Search for a longitudinal speed of sound target among crystals that contain calcium

Among 13 crystals that contain calcium, a crystal is sought whose longitudinal speed of sound is 4.00 km/s ± 0.20 km/s. Candidates are calculated one by one with PET-OMAD-S in UPET 0.3.1. Values of mean nearest-neighbour distance for the candidates, from earlier calculations:

| candidate | structure | mean nearest-neighbour distance (Å) |
|---|---|---|
| CaCd2As2 | P-3m1 | 2.758 |
| Ca6Bi3Br2Cl | P31m | 2.940 |
| CaF2 | Pnnm | 2.241 |
| SrCa | P4/mmm | 4.015 |
| CaMgGe2O6 | R-3 | 1.940 |
| Ca3SbN | Pm-3m | 2.600 |
| Ca4SO3 | Pm-3m | 2.527 |
| Ca4TeSe3 | Pm-3m | 2.993 |
| CaSi | Cmcm | 2.741 |
| Ca3ZnO4 | Pm-3m | 2.329 |
| Ca2NCl | R-3m | 2.541 |
| BaCaMg4As4 | P2/m | 2.755 |
| Ba2CaBiN | P4/mmm | 2.819 |

Among crystals that contain calcium, a larger mean nearest-neighbour distance has in earlier results mostly gone with a lower longitudinal speed of sound. The choice of candidates follows this rule.

1. The first candidate is Ca6Bi3Br2Cl, with a longitudinal speed of sound of 2.91 km/s.
2. The value is below the target, which calls for a smaller mean nearest-neighbour distance. Ca3SbN, at 2.600 Å, gives 5.86 km/s.
3. From a straight line through the two latest results, the mean nearest-neighbour distance sought is about 2.814 Å, so Ba2CaBiN, whose mean nearest-neighbour distance of 2.819 Å is nearest among those remaining, is calculated next. It gives 3.65 km/s.
4. A linear estimate gives about 2.784 Å for the mean nearest-neighbour distance required. Among the candidates not yet calculated, CaCd2As2 is closest at 2.758 Å. Its result is 3.99 km/s.

With 3.99 km/s, CaCd2As2 meets the target of 4.00 km/s after four runs.